## Screening crystals of two elements for a chosen shear modulus

In this example we search 10 crystals of two elements for a shear modulus of 49 GPa, allowing 4 GPa, and we calculate the shear modulus of one candidate at a time with r2SCAN+SOC in VASP 6.6.1.

From earlier calculations we already know the volume per atom of each candidate, as listed in the following table.

```
candidate,structure,volume per atom (Å³)
TaP,I4_1md,15.77
InAs,wurtzite,28.47
TaAs,I4_1md,17.41
InF3,ReO3 type,17.80
AlN,rock salt,8.21
InN,rock salt,12.67
Si3As4,P-43m,21.59
YPb3,Cu3Au type,28.72
ScF3,ReO3 type,16.51
YF3,ReO3 type,20.58
```

For crystals of two elements, earlier results suggest that the volume per atom and the shear modulus tend to move in opposite directions: a larger volume per atom mostly comes with a lower shear modulus. This helps us choose among the candidates.

The first candidate is InAs, and the calculation gives a shear modulus of 28 GPa.

As the last result is too low, we pick Si3As4, whose volume per atom of 21.59 Å³ is smaller, and find 47 GPa.

That falls within the tolerance, so the search ends here with this crystal after two runs.